This search looks for the thickness of a film with (001) faces that brings the ionisation energy of AgCl (rock salt) to 5.37 eV within 0.01 eV. All runs use PBEsol in Quantum ESPRESSO 7.5. Only the settings 5.4, 10.9, 16.3 and 21.8 Å were available for the runs.

The search begins at 21.8 Å, with a result of 5.35 eV.

Starting at the edge of the range produced a result that was too low. The search therefore continues on the one remaining side with 16.3 Å, for which the calculation gives 5.37 eV. This is within the tolerance, and the search ends after two runs.